Screening crystals that contain phosphorus by estimated Vickers hardness

We look for a crystal with an estimated Vickers hardness of 6.15 GPa within 0.10 GPa among 13 crystals that contain phosphorus. Each candidate gets its own PBEsol calculation in VASP 6.6.1. The table below lists the formation energy for each candidate, taken from earlier calculations.

```
candidate   structure  formation energy (eV/atom)
Al4Sb2AsP        P3m1                      -0.240
In4Sb2AsP         R3m                      -0.093
In4AsP3         I-42m                      -0.199
In4As3P          Amm2                      -0.191
Al5As2P3         Imm2                      -0.514
Ga2In3P5         Imm2                      -0.267
Al6Sb2As3P         C2                      -0.314
AlGa3P4         P-43m                      -0.445
AlIn4P5         I-4m2                      -0.267
GaB2SbP2         P3m1                       0.044
AlIn5P6          Pmm2                      -0.258
AlIn5As4P2       Pmm2                      -0.233
Al5As4P         I-4m2                      -0.457
```

For crystals that contain phosphorus, earlier results link a higher formation energy mostly to a lower estimated Vickers hardness. We pick candidates with this in mind.

First we compute AlIn5P6 and find an estimated Vickers hardness of 5.18 GPa. The value lies below the target, so the next candidate has a lower formation energy: Al6Sb2As3P at -0.314 eV/atom, giving 5.37 GPa. The result falls short of the target. Next comes Al5As4P, whose formation energy is lower at -0.457 eV/atom, and it yields 6.14 GPa. With this the target 6.15 GPa is reached, and this crystal is our answer. The search uses three runs.